# Searching crystals with the Heusler structure for a wanted minimum optical phonon frequency

Among 10 crystals with the Heusler structure, which one reaches a minimum optical phonon frequency of 155.1 cm⁻¹ within 5.0 cm⁻¹? The minimum optical phonon frequency is calculated for a single candidate at a time, using LDA in the unnamed code.

The table below lists the known mean atomic mass of each candidate.

| candidate | mean atomic mass (u) |
|---|---|
| MnAlCo2 | 50 |
| AlNi2Mo | 60 |
| Ca2AgAu | 96 |
| AlOs2Mo | 126 |
| Mg2AgAu | 88 |
| Cd2AgAu | 132 |
| AlFe2Mo | 59 |
| Ta2HgMo | 165 |
| AlCo2Mo | 60 |
| AlRu2Mo | 81 |

Among crystals with the Heusler structure, a higher mean atomic mass has mostly gone together with a lower minimum optical phonon frequency in earlier results. This helps us decide which candidate to try.

We start with Cd2AgAu, which gives 89.8 cm⁻¹. To bring the result up, we choose Mg2AgAu, whose mean atomic mass is lower at 88 u. The calculation gives 81.4 cm⁻¹. For Mg2AgAu the result moved the wrong way, against the rule of thumb, which shows that the mean atomic mass does not settle everything. The search continues. To bring the result up, we choose MnAlCo2, whose mean atomic mass is lower at 50 u. The calculation gives 252.5 cm⁻¹. A linear estimate from the last two results places the target near a mean atomic mass of 72 u. The closest remaining candidate is AlRu2Mo, at 81 u, which gives 152.7 cm⁻¹. Its value matches the target of 155.1 cm⁻¹ within the tolerance, so this is the crystal the search was meant to find.